Which of 13 crystals of space group Pmm2 has a band gap of 1.23 eV, within 0.20 eV? The band gap is calculated with HSE06@PBE in GPAW, one candidate at a time. All structures had been relaxed with PBEsol first.

The table gives the known mean atomic mass for every candidate.

```
candidate	mean atomic mass (u)
Cs2Pb2H3Br3	92.3
Al8SbAs7	53.9
Zr2GeSnO8	41.8
Al2In2AsP3	56.4
CsLuHf2O6	76.1
CaCdAsI	88.6
Al4AsP3	34.5
Hf3GeO8	61.3
BNO2	14.2
ZnCdTeSe	96.1
AlGa2InSb4	96.0
KLaZr2O6	45.6
HfWO5	63.2
```

For crystals of space group Pmm2, earlier results link a higher mean atomic mass mostly to a smaller band gap. The next candidate is picked accordingly.

1. BNO2 comes first and yields 2.51 eV.
2. Above the target, so a higher mean atomic mass is needed: Al4AsP3, at 34.5 u, gives 2.04 eV.
3. Linear estimate from the last two results: mean atomic mass about 69.5 u. Closest remaining: HfWO5 at 63.2 u, result 1.21 eV.

This crystal is therefore the answer, found after three runs.